### Searching crystals of space group R3 that contain oxygen for a given minimum direct gap

Out of 10 crystals of space group R3 that contain oxygen, we want the one with a minimum direct gap of 5.324 eV, within 0.090 eV. Candidates are calculated in turn with HSE03, using VASP 6.6.1. Before these calculations, the structures had been relaxed with PBE.

Listed below is the known mean atomic mass for each of the candidates.

```
candidate,mean atomic mass (u)
Fe2SnPbO6,53.36
MgZnSn2O6,42.31
LuGa2InO6,52.52
ScAlGa2O6,30.74
LiTa2AuO6,66.18
LiTa2CuO6,52.84
NaLiNb2O6,31.17
LaYCr2O6,42.78
MgZnGe2O6,33.09
ScAlIn2O6,39.76
```

Earlier results for crystals of space group R3 that contain oxygen show that those with a higher mean atomic mass mostly have a smaller minimum direct gap. We use this to choose the next candidate. Starting with Fe2SnPbO6, we get 2.137 eV. That is too low, so the next pick has a lower mean atomic mass: ScAlGa2O6, at 30.74 u. It gives 5.282 eV. So this crystal is the one we were looking for.